Target: a density of 15.27 g/cm³ for CuPt (R-3m), with a tolerance of 0.01 g/cm³. We vary the strain along [0001] under uniaxial stress and calculate each case with PBE in VASP. Any run has to use one of -1, 0, +1 and +2 %. Settings in between are not available.

Run one, at 0 %: 15.34 g/cm³.

The value so far is too high. Since stretching a crystal usually lowers its density, the next setting to try is +1 %, and it gives 15.26 g/cm³.

That is within the tolerance, so the search stops here.